### Adjusting strain along [001] under uniaxial stress to reach a target uniaxial stress in Sr2ZnMoO6 (Fm-3m)

The question is: what strain along [001] under uniaxial stress brings the uniaxial stress of Sr2ZnMoO6 (Fm-3m) to 3.266 GPa, to within 0.400 GPa? The calculations use LDA in VASP. For this question, the set of allowed settings is fixed: -2, -1, +1 and +2 %.

The first setting tried is +1 %, which gives 1.762 GPa.

The next run uses +2 % and gives 3.356 GPa. This choice follows from two facts: the value so far is too low, and more stretching needs more tensile stress.

This result is within the tolerance, and the search ends after two runs.